**Defect formation energy among indium vacancies**

The question addressed here is which of 17 indium vacancies has a defect formation energy of 5.938 eV, within 0.300 eV. The defect formation energy is calculated for one candidate at a time with PBE in VASP. The table below lists the outward shift of the neighbours of every candidate, taken from earlier calculations.

\begin{tabular}{lrrr}
\hline
candidate & crystal structure & defect & mean outward shift of neighbours (Å) \\
\hline
GaIn3O6 & R3 & In vacancy (site 1 of 3), cell of 39 atoms & 0.163 \\
LiInTe2 & I-42d & In vacancy, cell of 31 atoms & -0.129 \\
InCu2Ag3 & P-6m2 & In vacancy, cell of 23 atoms & -0.104 \\
GaIn3Sb2As2 & P-4m2 & In vacancy (next to 4 As), cell of 31 atoms & -0.303 \\
GaInCu2S4 & I-4 & In vacancy, cell of 31 atoms & -0.113 \\
InBSbP & R3m & In vacancy, cell of 27 atoms & -0.337 \\
AlInO3 & P6\_3/mmc & In vacancy, cell of 29 atoms & 0.233 \\
Sc2AlInN4 & Pmmm & In vacancy, cell of 31 atoms & 0.104 \\
YAlIn2N4 & P3m1 & In vacancy (site 2 of 2), +1.5\% biaxial strain in the (0001) plane, cell of 31 atoms & 0.255 \\
ZnIn2O4 & spinel & In vacancy, cell of 27 atoms & 0.190 \\
CrInH2O4 & Pm & In vacancy, cell of 31 atoms & 0.131 \\
AlIn2As3 & I-4m2 & In vacancy, cell of 29 atoms & -0.339 \\
GaIn3Pt2 & P-4m2 & In vacancy (site 2 of 3), cell of 23 atoms & 0.067 \\
In2Au & P4/nmm & In vacancy (next to 5 Au and 8 In), cell of 23 atoms & -0.125 \\
Al3In3P2N4 & P3m1 & In vacancy (site 2 of 3), cell of 35 atoms & -0.405 \\
GaInAsP & P3m1 & In vacancy, cell of 35 atoms & -0.226 \\
AlIn5N6 & P3m1 & In vacancy (site 1 of 5), cell of 35 atoms & 0.227 \\
\hline
\end{tabular}

Earlier results for indium vacancies show that those with a larger outward shift of the neighbours mostly have a higher defect formation energy, and this tendency guides the choice of candidates.

The first calculation concerns the In vacancy in GaInAsP and yields a defect formation energy of 3.575 eV.

As the result is too low, the In vacancy in InCu2Ag3 is chosen next, its outward shift of the neighbours of -0.104 Å being larger. It produces -0.515 eV.

For the In vacancy in InCu2Ag3, the result moved away from the target in spite of the rule of thumb. Evidently the outward shift of the neighbours is not all that matters, and further candidates are considered. As the result is too low, the In vacancy in YAlIn2N4 is chosen next, its outward shift of the neighbours of 0.255 Å being larger. It produces 5.716 eV.

Accordingly, this is the crystal sought, and no further candidates need to be examined.